**Which of the crystals of space group Pmn2_1 that contain oxygen reaches a chosen band gap**

Which of 9 crystals of space group Pmn2_1 that contain oxygen has a band gap of 0.813 eV, within 0.100 eV? We calculate the band gap with PBE in Quantum ESPRESSO, one candidate at a time.

For every candidate the mean atomic mass is already known. The table gives it.

| candidate | mean atomic mass (u) |
|---|---|
| GaHO2 | 25.7 |
| WGeO4 | 53.4 |
| HfMoO5 | 50.6 |
| CdSeO4 | 42.6 |
| Li3BiO4 | 36.7 |
| NbWO4 | 56.8 |
| VWO4 | 49.8 |
| TaWO4 | 71.5 |
| Ca2SeSO6 | 28.7 |

The choice of the next candidate follows a trend seen in earlier results for crystals of space group Pmn2_1 that contain oxygen: a higher mean atomic mass mostly comes with a smaller band gap.

A first calculation, for Ca2SeSO6, returns 4.219 eV. We are above the target and move to NbWO4, whose mean atomic mass of 56.8 u is higher. This gives 0.000 eV. A straight line through the last two results puts the target at a mean atomic mass of about 51.4 u. Among the remaining candidates, HfMoO5 comes nearest (50.6 u), and it gives 0.758 eV. This crystal matches the target 0.813 eV and ends the search after three runs.